At which biaxial strain in the (0001) plane does the density of In2NiSnO6 (P-6m2) reach 6.25 g/cm³, within 0.01 g/cm³? This is determined here through PET-OMat-S calculations in UPET. The runs were restricted to 0, +1.2, +2.4 and +3.6 %, and no other settings can be evaluated.

The first run, at 0 %, gives 6.40 g/cm³. At this stage the result is too high. It is known that stretching a crystal usually lowers its density. The search therefore moves to +1.2 %, where the value is 6.32 g/cm³. A linear estimate from the last two results places the target near +2.3 %. At +2.4 %, the closest setting available, the value is 6.25 g/cm³. With this result inside the tolerance, the search stops.